We search 12 crystals that contain lutetium for a volume per atom of 17.8 Å³, within 0.8 Å³, calculating one candidate at a time with PET-OMat-S in UPET. The table below gives the mean atomic mass of each candidate, which is already known.

```json
[
  {"candidate": "LuAlN2 (P4/mmm)", "mean atomic mass (u)": 57.5},
  {"candidate": "LuAu (CsCl type)", "mean atomic mass (u)": 186.0},
  {"candidate": "LuV2BiO8 (I-4)", "mean atomic mass (u)": 51.2},
  {"candidate": "CsLuScAsC (P4mm)", "mean atomic mass (u)": 88.0},
  {"candidate": "LuCd2Pt (P4/mmm)", "mean atomic mass (u)": 148.7},
  {"candidate": "LuYGaN3 (Imm2)", "mean atomic mass (u)": 62.6},
  {"candidate": "LuZnInNi (F-43m)", "mean atomic mass (u)": 103.5},
  {"candidate": "LuCo2GeSn (I4mm)", "mean atomic mass (u)": 96.8},
  {"candidate": "Lu2GeTe (I-42d)", "mean atomic mass (u)": 137.5},
  {"candidate": "LuCo3P2 (P6/mmm)", "mean atomic mass (u)": 69.0},
  {"candidate": "LuNiBi (half-Heusler)", "mean atomic mass (u)": 147.5},
  {"candidate": "LuMnIn2Ni4 (R-3m)", "mean atomic mass (u)": 86.8}
]
```

Within crystals that contain lutetium, those with a higher mean atomic mass have in earlier results mostly shown a larger volume per atom, so the mean atomic mass serves as a guide when choosing among the candidates.

1. For the first candidate, LuMnIn2Ni4, the calculation gives 15.2 Å³.
2. The value is too low. A higher mean atomic mass should help, so we take LuZnInNi, whose mean atomic mass is 103.5 u, and obtain 17.6 Å³.

We have therefore found the crystal in question and can stop here.